Which of 11 crystals that contain oxygen has a mean nearest-neighbour distance of 1.95 Å, within 0.01 Å? The mean nearest-neighbour distance is calculated for one candidate at a time with PBEsol in Quantum ESPRESSO 7.5.

Known values of mean atomic mass for all candidates:

```
candidate	mean atomic mass (u)
Sr3Ti2SnO9 (Cmmm)	41.42
CaMgC2O6 (R-3)	18.44
Na6SO5 (P3)	20.83
Au3SbO4 (P-43n)	97.08
MgGeO3 (R32)	28.99
Bi2O3 (P-42_1c)	93.19
Ba2SrTi3O9 (P4mm)	43.32
WMoSO9 (P2/m)	37.99
KTi2AlO6 (Amm2)	25.78
Hf2TiSnO8 (I-42m)	54.30
Mg4SiSnO8 (F-43m)	26.57
```

In earlier results on crystals that contain oxygen, the mean nearest-neighbour distance was mostly larger for those with a higher mean atomic mass. This trend guides the choice. For Sr3Ti2SnO9, the first candidate, the calculated mean nearest-neighbour distance is 2.10 Å. The value is too high. Moving to a lower mean atomic mass, we take Na6SO5, whose mean atomic mass is 20.83 u, and obtain 1.95 Å. With this result, the crystal fits the target of 1.95 Å, and no further candidates are needed. The search took two runs.